The target is a Young's modulus of 30.91 GPa, with a tolerance of 0.60 GPa. The candidates are 12 crystals that contain bromine. The Young's modulus comes from WC calculations in SIESTA, one crystal at a time. The table lists the volume per atom of each candidate, taken from earlier calculations.

```
candidate            volume per atom (Å³)
CsBr (rock salt)                   46.262
Cs2BrCl (Heusler)                  35.551
SrCaPBr (P4/mmm)                   27.726
CsBr (CsCl type)                   37.622
Na3BrCl2 (Immm)                    23.791
Tl2BrCl (R-3m)                     33.595
Cs2AgAsBr6 (Fm-3m)                 31.964
Cs2AuBiBr6 (P4/mmm)                36.286
Cs2AgBiBr6 (Fm-3m)                 35.426
Cs2IBr (Heusler)                   41.733
LiAg2Br3 (Cmmm)                    22.712
Cs2InAgBr6 (Fm-3m)                 32.892
```

Earlier results for crystals that contain bromine show that a larger volume per atom mostly goes with a lower Young's modulus. This guides the choice of candidates.

The first candidate is LiAg2Br3. Its Young's modulus comes out at 34.45 GPa. This is too high. A crystal with a larger volume per atom is next: SrCaPBr, with 27.726 Å³. It gives 69.76 GPa. SrCaPBr did not behave as the rule of thumb expects. Its result went further from the target. So the volume per atom alone does not decide. We are above the target, so I chose CsBr (rock salt), which has a larger volume per atom (46.262 Å³). The calculation gives 17.06 GPa. A linear estimate from the last two results gives a volume per atom of about 41.391 Å³. The closest remaining candidate is Cs2IBr, at 41.733 Å³. The result is 19.14 GPa. This is too low. A crystal with a smaller volume per atom is next: Cs2BrCl, with 35.551 Å³. It gives 30.58 GPa. This crystal is the one sought. The search ends.